The task is to pick, from 13 crystals of four elements, the one whose minimum direct gap is 4.6 eV within 0.1 eV. We work through the candidates one by one, using MS2 in VASP 6.6.1. The geometry of each crystal comes from an earlier relaxation with r2SCAN, a separate method. For every candidate, the mean atomic mass is already known. The table lists it.

| candidate | structure | mean atomic mass (u) |
|---|---|---|
| Cs2Cd2Br3Cl3 | Pmm2 | 83.7 |
| Li4TiCO6 | C2 | 15.3 |
| LaTiNO2 | Pmma | 46.6 |
| Ca2ScTaO6 | P4/mmm | 40.2 |
| Zn2SiGeAs4 | Pc | 66.4 |
| RbSn2Sb3O12 | R-3 | 48.9 |
| LaYSc2O6 | P4/mmm | 41.4 |
| SiGeSn2O8 | I-4 | 38.8 |
| Zn2SiGeSb4 | Pc | 89.8 |
| SrZr2SnO6 | Cmmm | 48.5 |
| BaSrZr2O6 | Cmmm | 50.3 |
| KZr2BiO6 | P4/mmm | 52.7 |
| MgPbSeS | P-6m2 | 85.6 |

Earlier results for crystals of four elements show that those with a higher mean atomic mass mostly have a smaller minimum direct gap. We can use this to guide our choice.

1. Our first calculation is for BaSrZr2O6, with a result of 3.7 eV.
2. We are below the target, so we go to Ca2ScTaO6, whose mean atomic mass of 40.2 u is lower. This gives 2.2 eV.
3. With Ca2ScTaO6, the search moved away from the target despite the rule of thumb. The mean atomic mass does not decide everything, and we continue. Since the value falls short, we look for a lower mean atomic mass. Li4TiCO6 has 15.3 u, and its result is 4.6 eV.

This lies within the tolerance, so the search ends with this crystal.